Finding the biaxial strain in the (0001) plane that gives Zr6FeTe2 (P-62m) a target volume per atom

The study seeks the biaxial strain in the (0001) plane at which Zr6FeTe2 (P-62m) has a volume per atom of 22.1 Å³, within 0.1 Å³. We run PET-OMat-S in UPET to find it. Runs are available at -3, -1.5, 0, +1.5 and +3 % and at no other setting.

Our first run uses -1.5 % and returns 21.1 Å³. It is known that stretching a crystal usually gives it more volume. As the present result is too low, the search continues with +1.5 % and finds 21.6 Å³. A straight line through the last two runs reaches the target at about +4.5 %. The nearest available setting, +3 %, gives 22.0 Å³. The value is close enough to the target, so the search concludes after three runs.